This search looks among 13 crystals of space group C2/m for an effective hole mass of 2.40 mₑ, within 0.03 mₑ, calculating one candidate at a time with rev-vdW-DF2 in VASP 6.6.1. From earlier calculations, the band gap is known for every candidate:

```
candidate    band gap (eV)
BiCl                   0.4
Ga2SeS                 0.9
Bi6Te3Se4S2            0.7
W2Se3S                 0.9
GaSe                   0.5
B2PN                   0.4
MnI2                   1.1
InSe                   0.6
ZrMo2O8                2.9
Hf2SnS6                0.6
AlSe                   1.3
Zr4HfPtS12             0.8
MgGeO2                 2.2
```

The choice is guided by earlier results for crystals of space group C2/m: those with a larger band gap mostly have a larger effective hole mass.

1. For the first candidate, BiCl, the result is 0.27 mₑ.
2. Too low. Next comes ZrMo2O8, whose band gap is larger at 2.9 eV, and it gives 2.40 mₑ.

This matches the target of 2.40 mₑ within the tolerance, and after two runs the crystal sought has been found.